Sought: a crystal among 10 crystals that contain sulfur whose minimum direct gap is 1.22 eV, within 0.09 eV. The minimum direct gap is obtained with HSE06@PBE in GPAW, for one candidate at a time. All calculations were performed on structures previously relaxed with r2SCAN.

The mean atomic mass of each candidate is already known and is listed below.

\begin{tabular}{lrr}
\hline
candidate & structure & mean atomic mass (u) \\
\hline
Ge2TeS & Cm & 76.2 \\
Na3AsS4 & I-43m & 34.0 \\
KLaSiS4 & P2\_1/m & 47.8 \\
KInS2 & I4/mcm & 54.5 \\
RbPt2S3 & R-3m & 95.3 \\
Ba4ZrHf3S12 & P-1 & 78.0 \\
ZnCd5SeS5 & P2 & 72.2 \\
K2S & antifluorite & 36.8 \\
Zn4SeS3 & P-43m & 54.6 \\
TaTlS3 & Pnma & 96.3 \\
\hline
\end{tabular}

For crystals that contain sulfur, earlier results indicate that the minimum direct gap mostly falls as the mean atomic mass rises. Candidates were therefore chosen on this basis.

Ba4ZrHf3S12 is calculated first. A minimum direct gap of 2.16 eV is obtained. The last value lies above the target. Moving to a higher mean atomic mass, TaTlS3 (96.3 u) is calculated, and 1.28 eV is obtained. The target 1.22 eV is thereby met, so this crystal was taken as the one looked for.